A target effective electron mass among crystals that contain zinc

An effective electron mass of 0.164 mₑ, within 0.020 mₑ, is wanted from one of 11 crystals that contain zinc. Calculations with PBE in VASP 6.6.1 test the candidates one after another. The structures were relaxed beforehand with PBEsol. We already know the band gaps from earlier calculations. They are:

```
candidate    structure  band gap (eV)
CdZnS2            P3m1            1.5
ZnCd3Se2S2          Pm            0.8
Zn2Cd3Se2S3        R3m            1.2
ZnSn2F6           Immm            3.0
LiZnPO4            I-4            4.3
CaMgZnO3          P3m1            2.0
Zn2CdHgS4         P3m1            0.8
HfZn2SiO6           R3            3.6
MgZn2CdO4         Amm2            0.8
ZnCdSi2O6           R3            3.1
MgZnS2            P3m1            2.5
```

Among crystals that contain zinc, those with a larger band gap mostly have a larger effective electron mass, according to earlier results. The search follows this. First comes ZnCdSi2O6, with a result of 0.319 mₑ. That is too high. So we take a crystal with a smaller band gap: CaMgZnO3, at 2.0 eV. It gives 0.307 mₑ. This lies above the target. We move to a smaller band gap and pick ZnCd3Se2S2 (0.8 eV). It gives 0.104 mₑ. A straight line through the last two results puts the target at a band gap of about 1.2 eV. The closest remaining candidate is Zn2Cd3Se2S3, at 1.2 eV. It gives 0.113 mₑ. Since the value is too low, the next candidate has a larger band gap. That is CdZnS2, with 1.5 eV. Its result is 0.154 mₑ. CdZnS2 meets the target with 0.154 mₑ, after five runs.